In this exercise, the biaxial strain in the (001) plane is varied until the mean nearest-neighbour distance of ZrTi3Si4 (Pm) equals 2.488 Å within 0.002 Å. The values are calculated with PET-OMat-S using UPET. Only the settings -3, -2, -1 and 0 % may be used for runs. Intermediate values are not accessible.

The first run, at 0 %, gives 2.518 Å. We know from physics that stretching a crystal usually moves its atoms apart. With the present value too high, the appropriate next setting is -1 %, and the calculation there gives 2.505 Å. From a linear estimate based on the last two runs, the target should be reached at about -2.3 %. The run at -2 %, the nearest possible setting, gives 2.488 Å. The result is within the tolerance, so the target of 2.488 Å is met and no further runs are needed.